### Screening crystals that contain tin for a target band gap

Here we search 9 crystals that contain tin for a band gap of 2.011 eV, allowing 0.100 eV either way. Every calculation is an HSE06 run in VASP 6.6.1, made for one candidate before moving on.

Earlier calculations have provided the mean nearest-neighbour distance for every candidate. These are collected in the following table.

| candidate | structure | mean nearest-neighbour distance (Å) |
|---|---|---|
| Zn2SnO4 | Cmmm | 1.96 |
| Zn3Sn | Cu3Au type | 2.95 |
| Li2CdSnS4 | I-42m | 2.43 |
| SnTe | CsCl type | 3.35 |
| SnSeS | Pc | 2.45 |
| BaSnO3 | cubic perovskite | 2.23 |
| Be2SiSnSb3As | P1 | 2.40 |
| CeSnO4 | P4/mmm | 2.25 |
| Pd3Sn | Fm-3m | 2.75 |

We are guided by earlier results for crystals that contain tin: within this group, a larger mean nearest-neighbour distance mostly goes with a smaller band gap.

1. The first candidate is Be2SiSnSb3As, whose band gap comes out at 0.627 eV.
2. Since the value is too low, we choose Zn2SnO4, with a smaller mean nearest-neighbour distance of 1.96 Å, and obtain 2.483 eV.
3. From a linear estimate, a mean nearest-neighbour distance of about 2.07 Å should hit the target. Of the remaining crystals, BaSnO3 is closest at 2.23 Å, and its result is 2.617 eV.
4. The result for BaSnO3 moved away from the target, against the rule of thumb, so the mean nearest-neighbour distance is not all that counts. The search goes on. Since the value is too high, we choose CeSnO4, with a larger mean nearest-neighbour distance of 2.25 Å, and obtain 2.077 eV.

So this is the crystal we were seeking, and no further candidates need be examined.